# Li2O (antifluorite): maximum zone-centre phonon frequency without LO shift against biaxial strain in the (111) plane

At which biaxial strain in the (111) plane does the maximum zone-centre phonon frequency without LO shift of Li2O (antifluorite) reach 551 cm⁻¹, within 1 cm⁻¹? Calculations with PBEsol in Quantum ESPRESSO 7.5 answer this. We can run at -1.6, -0.8, 0, +0.8 and +1.6 %. No other settings are possible.

We start at 0 %. The result is 534 cm⁻¹. The value is too low. With one point the direction is unclear. At +0.8 %, the second run gives 530 cm⁻¹. The result moved away from the target. Reversing the direction, we run at -0.8 % and get 542 cm⁻¹. By a linear estimate, the target lies at about -2.00 %. The next run is at -1.6 %, the nearest available setting. It yields 550 cm⁻¹. This is within the tolerance of the target, 551 cm⁻¹. The search ends here, after four runs.

The following table collects every run, in order of execution.

```
strain (%)	max. phonon at Γ, no LO shift (cm⁻¹)
0	534
0.8	530
-0.8	542
-1.6	550
```